For 14 crystals of space group C2/m, the question is which one has a formation energy of -0.4924 eV/atom, give or take 0.0900 eV/atom. The formation energy of each candidate is calculated in turn with PBE in the unnamed code.

From earlier calculations, the candidates have the following values of the mean nearest-neighbour distance.

```
candidate   mean nearest-neighbour distance (Å)
ZnCuO2                                    2.132
Bi3Sb4Cl3                                 2.875
Al5Ni4Cu                                  2.428
LiNbO3                                    1.971
ZrTiN2                                    2.165
Li3AlGa2O6                                2.003
Al4Pt3                                    2.475
RbKDy2S4                                  2.895
Cr2FeAuO4                                 1.975
Sc4GaN5                                   2.217
CsYAg8                                    2.925
ZnSnO3                                    1.985
W2Mo5                                     2.739
Ni3AuSn4                                  2.593
```

Within crystals of space group C2/m, earlier results point to a higher formation energy for those with a larger mean nearest-neighbour distance, in most cases. This serves as a guide in the search. The first candidate is ZnSnO3, and its formation energy comes out as -1.5016 eV/atom. Too low. The search turns to Al5Ni4Cu, whose mean nearest-neighbour distance of 2.428 Å is larger, and finds -0.5339 eV/atom. This crystal is the one that was looked for, found after two runs.